# Setting the ionisation energy of YN (rock salt) by varying the thickness of a film with (001) faces

At which thickness of a film with (001) faces does the ionisation energy of YN (rock salt) reach 3.224 eV, within 0.002 eV? Calculations with PBEsol in VASP answer this. Runs can only be done at 4.9, 7.3, 9.7 and 12.1 Å. Nothing in between is available.

At 7.3 Å, the first calculation yields 3.219 eV. This is too low, and a single run does not show which way to go. A second run at 4.9 Å gives 2.953 eV. The last step went the wrong way, so the next run is at 9.7 Å, on the other side. It gives 3.224 eV. That is close enough to the target of 3.224 eV, so the search stops here after three runs.